Runs with rigid-ion Morse in LAMMPS 22 Jul 2025 determine the pressure at which TiSi2GeO8 (P-1) has a change in volume per atom of -2.628 %, within 0.200 %. Runs are possible at 4, 8, 12 and 16 GPa only.

The search begins at 4 GPa, which yields -1.402 %. The first result, from a setting at the end of the range, lies above the target. The remaining settings all lie on one side, and the search picks 12 GPa from them. This run returns -3.893 %. A straight line through the last two runs reaches the target at about 7.9 GPa. The nearest available setting is 8 GPa, and it gives -2.694 %. This meets the target of -2.628 % within the tolerance, so no further run follows.

The following table gives all runs in the order in which they were made.

| pressure (GPa) | change in volume (%) |
|---|---|
| 4 | -1.402 |
| 12 | -3.893 |
| 8 | -2.694 |